The question was what pressure brings the minimum direct gap of CdS (zinc blende) to 1.006 eV, give or take 0.010 eV. I searched for the answer with LDA in Elk. All structures had been relaxed with PBEsol first, and I used them as they were. Runs are possible only at 0, 2, 4, 6 and 8 GPa.

Starting at 6 GPa, I got a value of 1.029 eV. Since the value was too high and one run says nothing about the direction, I checked 8 GPa too and found 1.071 eV.

A linear estimate from the two latest runs gives about 4.9 GPa. The nearest available setting is 4 GPa, and there the result was 0.981 eV. I could not find a setting within the tolerance. The target, 1.006 eV, lies between what I got for 4 GPa and for 6 GPa, which are next to each other in the list. 6 GPa is closer, with 1.029 eV, and linear interpolation suggests the target would be reached near 5.0 GPa.

For reference, this table lists every run from above in the order it was made.

| pressure (GPa) | minimum direct gap (eV) |
|---|---|
| 6 | 1.029 |
| 8 | 1.071 |
| 4 | 0.981 |